A search was made among 12 crystals that contain selenium for an effective electron mass of 0.66 mₑ, within 0.01 mₑ, with each candidate calculated in turn using LDA in CP2K 2026.2. The atomic positions and cell shapes were taken from an earlier relaxation with PBE+D3(BJ).

The table below gives the band gap of every candidate, as known from previous calculations.

| candidate | band gap (eV) |
|---|---|
| Ga3Se2S (Cm) | 0.71 |
| Sn2SeS3 (Pmc2_1) | 0.49 |
| GaInSeS (Pm) | 0.45 |
| Al8Se5S3 (P3m1) | 1.15 |
| As2SeSBrCl (Pm) | 1.10 |
| As2SeSBr2 (P2_1/m) | 1.04 |
| In2SeS (P-3m1) | 0.31 |
| As4Se2S2Br3Cl (Pm) | 1.05 |
| Bi4Te3Se3 (Pm) | 0.53 |
| Ga3InSe3S (P3m1) | 0.54 |
| ZnCd3Se4 (I-42m) | 0.51 |
| Al3Ga5Se6S2 (P3m1) | 0.81 |

Among crystals that contain selenium, a larger band gap had been found mostly to go with a larger effective electron mass in earlier results. The search made use of this trend.

The search began with Bi4Te3Se3, which gave an effective electron mass of 0.12 mₑ.

The value lay below the target, so the search moved to a larger band gap. For Al8Se5S3, with 1.15 eV, the calculation gave 0.66 mₑ.

This crystal satisfied the requirement of 0.66 mₑ, and the search closed after two runs.